At which pressure does the change in volume per atom of Al2Ru (I4/mmm) come to -2.790 %, within 0.300 %? The search answers this with PBEsol calculations in VASP 6.6.1. Calculations are available only at 5, 10, 15 and 20 GPa.

Run 1 is at 10 GPa and gives -4.881 %. The result is too low. A single run cannot show the direction. The next run is at 15 GPa, and it gives -6.909 %. The straight line through the last two points gives 4.8 GPa. The nearest possible setting is 5 GPa. There the value is -2.602 %. The target of -2.790 % is reached within the tolerance. The search ends after three runs.